Films with (100) faces with a desired ionisation energy

Among 12 films with (100) faces, we seek one with an ionisation energy of 7.074 eV ± 0.100 eV, computing candidates in turn with PBE using SIESTA. Before these calculations, each structure was relaxed with LDA.

The band gap of each candidate is known from earlier calculations, as listed below.

```
candidate        crystal structure    film  band gap (eV)
SiPbO4(100)                 Pmn2_1   6.0 Å           0.36
Ga2O3(100)                    C2/m  17.7 Å           2.39
Mg3Zn2O5(100)                 C2/m  17.1 Å           0.16
HfTiO4(100)                P-42_1m   9.3 Å           3.04
Sc2InN3(100)                  C2/m   9.5 Å           0.18
In5SbAs2P2(100)              I-4m2   4.3 Å           1.26
CsPbBr3(100)                I4/mcm  11.9 Å           2.21
K2NiAs2(100)                  Cmcm   6.4 Å           0.51
SnPb4Se5(100)               I4/mmm   8.5 Å           0.78
B3SbAs2(100)                  Imm2   6.9 Å           0.49
Ti2Ni2SiGe(100)             Pmn2_1   3.6 Å           0.17
LiAgS(100)                    Cmcm   9.0 Å           2.20
```

Earlier results show that films with (100) faces with a larger band gap mostly have a higher ionisation energy. The selection follows this trend.

1. We start with HfTiO4(100), whose ionisation energy comes out as 7.316 eV.
2. To lower the result, the next candidate has a smaller band gap: CsPbBr3(100) at 2.21 eV, yielding 5.466 eV.
3. To raise the result, the next candidate has a larger band gap: Ga2O3(100) at 2.39 eV, yielding 6.914 eV.

No untried candidate has a band gap between 2.39 eV and 3.04 eV, the interval implied by the results so far and by the rule guiding the search. The search therefore ends without a match. The closest result is 6.914 eV, for Ga2O3(100).